The aim is to find the biaxial strain in the (001) plane at which the density of CdF2 (rutile) reaches 5.357 g/cm³, within 0.010 g/cm³. This is determined by calculations with PBEsol in VASP. Calculations are available only at the following settings: -2.4, -1.2, 0, +1.2 and +2.4 %.

Starting at 0 %, the value obtained is 5.419 g/cm³. With the value too high, the relation that stretching a crystal usually lowers its density determines the side on which to continue. The run at +2.4 % returns 5.288 g/cm³. A straight line through the last two runs reaches the target at about +1.1 %. The nearest available setting is +1.2 %, which gives 5.354 g/cm³. As this lies within the tolerance, the search terminates here.